Looking through crystals that contain mercury for a wanted band gap

Candidates: 14 crystals that contain mercury. Wanted: a band gap of 0.9 eV, allowing 0.1 eV. Each is calculated in turn with SCAN in GPAW 26.7.0. Structures were relaxed beforehand with PBE.

The mean atomic mass of each candidate is already known:

| candidate | mean atomic mass (u) |
|---|---|
| MgHgSe2 (P6_3mc) | 96 |
| CdHgSbCl (P3m1) | 118 |
| MgZn2HgS4 (P3m1) | 60 |
| HgPbTe2 (P3m1) | 166 |
| ZnIn4HgS8 (F-43m) | 70 |
| Hg2TeSe (P3m1) | 152 |
| MgHg3Se2S2 (P3m1) | 106 |
| Cd3HgSeS3 (P3m1) | 89 |
| CdHg3Se2S2 (P3m1) | 117 |
| CdHgPCl (P3m1) | 95 |
| Mg3HgSeS3 (P3m1) | 56 |
| Zn2CdHgS4 (P3m1) | 72 |
| In2HgS4 (spinel) | 80 |
| Zn3HgSeS3 (P3m1) | 71 |

Guide for the search: among crystals that contain mercury, the mean atomic mass and the band gap have mostly moved in opposite directions in earlier results, a higher mean atomic mass going with a smaller band gap.

For CdHgPCl, taken first, the calculated band gap is 0.0 eV. The value is too low, so the next pick has a lower mean atomic mass. Mg3HgSeS3, with 56 u, gives 1.5 eV. From a linear estimate the target should lie at a mean atomic mass of about 72 u. The nearest candidate still untried is Zn2CdHgS4, at 72 u, which gives 1.0 eV. Match found: this is the crystal that was looked for. Search closed.